Goal: find which of 11 crystals of four elements comes to an effective hole mass of 1.7 mₑ, within 0.1 mₑ. I ran LAK in VASP, one candidate after another. I used structures that had already been relaxed with PBE.

I collected the band gap of the candidates from earlier calculations in this table:

| candidate | structure | band gap (eV) |
|---|---|---|
| KScTi2O6 | Amm2 | 3.10 |
| Al4SbAs2P | Cm | 1.51 |
| La2ScAl3O9 | Cmmm | 2.66 |
| LuScTa2O8 | Imm2 | 3.80 |
| LaYSc2O6 | R32 | 4.71 |
| CsKSn2I6 | P4/mmm | 0.67 |
| MgZn2SeS2 | P3m1 | 2.65 |
| InAgPCl | P3m1 | 1.52 |
| TiSnPb2O6 | R3m | 3.14 |
| Mg2Ge2As3P | C2 | 1.58 |
| SiGe2SnO8 | C2 | 3.49 |

Earlier results for crystals of four elements show that those with a larger band gap mostly have a larger effective hole mass. I used this to guide the choice. The search starts at Mg2Ge2As3P, whose effective hole mass is 0.2 mₑ. Since the result is below the target, I picked KScTi2O6, with a larger band gap of 3.10 eV. Its result is 1.7 mₑ. This is the crystal I was looking for, so the search ends here.